**A search among crystals of space group C2/m for a chosen degree of spin polarisation near the Fermi level**

Calculations in the unnamed code with r2SCAN give the degree of spin polarisation near the Fermi level of one candidate at a time. The search covers 12 crystals of space group C2/m. The target is 47.42 %, within 2.00 %. Each crystal structure was first relaxed with PBE, then used in these calculations.

We already have the mean atomic mass for all candidates:

```
candidate  mean atomic mass (u)
Ni2AgAu                  105.56
CoNi2Pd                   70.68
MgNiPd2O4                 44.98
Ni3Pt                     92.79
CoNiPd2O4                 49.31
Cr2FeAuO4                 52.60
Fe2Co5                    58.05
Cr3Te4                    95.20
Nb4CrN5                   49.37
Nb3Cr2N5                  45.27
MnNiPd2O4                 48.81
HfVCr4C4                  48.55
```

Among crystals of space group C2/m, a higher mean atomic mass mostly goes with a higher degree of spin polarisation near the Fermi level. Earlier results show this. We use it to pick the next candidate.

Candidate one is Nb4CrN5. Its calculated degree of spin polarisation near the Fermi level is 4.65 %. Too low. We move to a higher mean atomic mass and pick Ni3Pt (92.79 u). The result is 74.68 %. The linear estimate is a mean atomic mass of about 75.89 u. Nearest among the rest is CoNi2Pd, with 70.68 u. Its result is 73.27 %. Above target, so the search turns to a lower mean atomic mass. Cr2FeAuO4 has 52.60 u and gives 47.42 %. The result matches 47.42 % within the tolerance. The search among the crystals stops here.